Which of 13 crystals that contain potassium has a shear modulus of 8.53 GPa, within 0.80 GPa? The shear modulus is calculated with PBEsol in VASP, one candidate at a time.

Earlier calculations give the mean nearest-neighbour distance for each candidate, as listed below.

| candidate | mean nearest-neighbour distance (Å) |
|---|---|
| KMnBi (P4/nmm) | 3.0344 |
| K4CdBi2 (R-3m) | 3.2328 |
| K2CuP (Cmcm) | 2.7624 |
| K2Na2HCl3 (I4/mmm) | 2.7772 |
| CsK3I4 (Pm-3m) | 3.6137 |
| K2CuBr4 (P4/mmm) | 2.6802 |
| KLaC2O6 (Cm) | 1.5422 |
| K4HI3 (P4/mmm) | 3.2245 |
| K2HBr (P4/mmm) | 3.1461 |
| KTaO2 (P6_3/mmc) | 2.2592 |
| KSnPBr2 (P-6m2) | 2.7765 |
| K2SeBr6 (Fm-3m) | 2.8080 |
| KYSe2 (R-3m) | 2.9602 |

For crystals that contain potassium, earlier results show that the shear modulus is mostly lower where the mean nearest-neighbour distance is larger. This helps in choosing which candidate to try.

KLaC2O6 is calculated first. The result is 19.92 GPa. Too high. The search moves to a larger mean nearest-neighbour distance and takes KTaO2 (2.2592 Å). Its result is 102.46 GPa. The rule of thumb fails for KTaO2, whose result moved away from the target. The mean nearest-neighbour distance is only part of the picture. The search goes on. Since the value is too high, CsK3I4 is chosen next for its larger mean nearest-neighbour distance, 3.6137 Å. It gives 5.40 GPa. Too low. The search moves to a smaller mean nearest-neighbour distance and takes K4CdBi2 (3.2328 Å). Its result is 5.44 GPa. The value lies below the target, so the next candidate needs a smaller mean nearest-neighbour distance. K2HBr, with 3.1461 Å, gives 8.81 GPa. That settles it: this is the crystal that was looked for.